Which of 11 crystals that contain tantalum has a formation energy of -0.6201 eV/atom, to within 0.0600 eV/atom? To answer this, the formation energy is calculated candidate by candidate with PBE, using CP2K. For each candidate, the volume per atom is already known from previous calculations, as the table shows.

<table>
<tr><th>candidate</th><th>structure</th><th>volume per atom (Å³)</th></tr>
<tr><td>HfTiTaN3</td><td>P3m1</td><td>10.63</td></tr>
<tr><td>Ta2Al3Ru3</td><td>Pmmm</td><td>15.19</td></tr>
<tr><td>Li2TaNbO6</td><td>I4mm</td><td>12.70</td></tr>
<tr><td>TaWTe8</td><td>P422</td><td>30.99</td></tr>
<tr><td>Ta2W</td><td>P-3m1</td><td>17.34</td></tr>
<tr><td>Ta5WN3</td><td>Cm</td><td>13.16</td></tr>
<tr><td>Ta2Nb3C5</td><td>Amm2</td><td>11.55</td></tr>
<tr><td>Ti4TaNb2Al9</td><td>Pmmm</td><td>16.36</td></tr>
<tr><td>Ta2ZnMo</td><td>Heusler</td><td>16.66</td></tr>
<tr><td>TaW2MoP4</td><td>P-6m2</td><td>14.90</td></tr>
<tr><td>TaNb2C3</td><td>C2/m</td><td>11.29</td></tr>
</table>

The choice of candidate follows a trend seen in earlier results for crystals that contain tantalum: where the volume per atom is larger, the formation energy is mostly higher as well. As the first candidate we take Ta5WN3. Its formation energy comes out at -0.8615 eV/atom. Because the last result is too low, we move to TaW2MoP4, whose volume per atom of 14.90 Å³ is larger. The calculation yields -0.6226 eV/atom. Since the value falls inside the tolerance, the search ends here with this crystal as the one sought.